Determination of the pressure at which WMoTe2Se2 (P3m1) attains a target volume per atom

For WMoTe2Se2 (P3m1), the pressure giving a volume per atom of 21.933 Å³, with a tolerance of 0.030 Å³, was searched for. The calculations were carried out at the MACE-MPA-0+D3(BJ) level using MACE 0.3.16. Only the settings 0, 0.5, 1 and 1.5 GPa can be used for the runs.

A first calculation was made at 1.5 GPa, yielding 21.750 Å³. So far the result is too low. It is known that pressure lowers the volume per atom. Accordingly, 0.5 GPa is chosen as the next setting, and 22.120 Å³ is obtained. The last two results, joined by a straight line, place the target at about 1.01 GPa. At 1 GPa, the nearest setting available, 21.924 Å³ was obtained. This lies within the tolerance, and the search is ended.